## Finding the pressure that gives Bi2O3 (P-3m1) a chosen lattice parameter a

I tried to determine the pressure at which Bi2O3 (P-3m1) reaches a lattice parameter a of 3.8812 Å, allowing a deviation of 0.0020 Å. All runs were done with PBE+D4 in CP2K. My calculations are limited to the settings 0, 1.5, 3 and 4.5 GPa.

For a starting point I chose 3 GPa. This gave 3.8598 Å. The value so far was too low. Since pressure usually shortens the lattice parameters, I moved to 0 GPa, which gave 3.8816 Å. Because this result is within the tolerance of the target, I did not need any further runs.